Which of 15 crystals that contain indium has a band gap of 1.9 eV, within 0.1 eV? Candidates are calculated one by one with vdW-DF-C09 in SIESTA. All structures were relaxed with PBEsol before these calculations.

Candidates with their known mean atomic mass:

```
candidate  structure  mean atomic mass (u)
ScAlInN3        C2/c                    38
LiInCuAu       F-43m                    96
La2ScInO6     P2_1/c                    53
AlInP2         P-4m2                    51
Y2ScInN4         R3m                    49
ScInN2           R3m                    47
GaInN2         I-42d                    53
NbInC2        P6_3mc                    58
GaInSbN          R3m                    80
In2BSb3        P-3m1                   101
InCo2Sb         C2/m                    89
In3Au2Sn        R-3m                   143
Ga3In4As7        R3m                    85
ScAlInN3        C2/m                    38
Ga5In3P8          Pm                    59
```

The choice follows a trend seen before in crystals that contain indium. A higher mean atomic mass there mostly means a smaller band gap.

The first crystal calculated is InCo2Sb, with a band gap of 0.0 eV. The result is below target, so ScAlInN3 (C2/c), with a lower mean atomic mass of 38 u, is next. It gives 2.0 eV. The result is close enough to 1.9 eV, so this crystal is the one. Search finished.